For Nb2ZnCdS7 (C2), the aim is to locate the biaxial strain in the (001) plane at which the strain normal to the plane equals 1.7 % within 0.2 %. The runs below were done with PET-OMat-S+D3(BJ) in UPET 0.3.1. Calculations for this entry are available only at -1.5, -0.75, +0.75 and +1.5 %.

At +1.5 %, the starting point, the calculation yields -1.5 %.

Given that a crystal that is stretched in a plane usually gets thinner across it, a result that is too low calls for a move toward -0.75 %. The run there gives 0.9 %.

Taking a straight line through the previous two runs, the target falls at about -1.50 %, and the closest setting that can be used, -1.5 %, produces 1.8 %.

This result lies within the tolerance, and the search ends.

The runs described above are listed in the table below in the order in which they were made.

\begin{tabular}{lr}
\hline
strain (\%) & normal strain (\%) \\
\hline
1.5 & -1.5 \\
-0.75 & 0.9 \\
-1.5 & 1.8 \\
\hline
\end{tabular}